## Target effective electron mass among crystals that contain nitrogen

I look among 11 crystals that contain nitrogen for one with an effective electron mass of 0.167 mₑ within 0.010 mₑ, calculating each candidate in turn with PW91 in SIESTA. Before these calculations, the structures were relaxed with PBEsol.

For each candidate, the band gap is available from earlier calculations:

| candidate | band gap (eV) |
|---|---|
| YScAlN3 (I4mm) | 0.34 |
| Ge3Sn3N8 (P-6) | 0.80 |
| YScAlN3 (C2/m) | 0.44 |
| SiGe4SnN8 (R3m) | 1.54 |
| Al5GaN6 (P3m1) | 3.62 |
| Ca3AsN (Pnma) | 0.91 |
| BaNi2N2O8 (R-3) | 1.34 |
| Sr3AsN (Pnma) | 0.74 |
| GaInB2N4 (I-4) | 2.85 |
| AlB2PN2 (P3m1) | 0.80 |
| Y2Sc2Al3N7 (Cm) | 0.94 |

For crystals that contain nitrogen, a larger band gap has mostly gone with a larger effective electron mass in earlier results, and this guided my choice. My first calculation is for Y2Sc2Al3N7 and gives 0.406 mₑ. Since the value is above the target, I choose Ge3Sn3N8, whose band gap is smaller at 0.80 eV. Its result is 0.167 mₑ. This is the crystal I was looking for.